Task: find the share of In replaced by Al that brings the mean nearest-neighbour distance of GaIn5Te3Se3 (single layer) to 2.531 Å (tolerance 0.002 Å). Method: PET-OMat-S, program: UPET 0.3.1. Admissible settings: 0, 20, 60, 80 and 100 %. No intermediate values can be computed.

First run: 80 %, result 2.536 Å. Too high. To find the direction, a second run follows at 60 %, with the result 2.547 Å. The value moved away from the target. Turning to the other side, to 100 %, gives 2.530 Å. The deviation from the target 2.531 Å is within the tolerance. The search ends here. The interpolated setting for exactly 2.531 Å is about 96.7 %.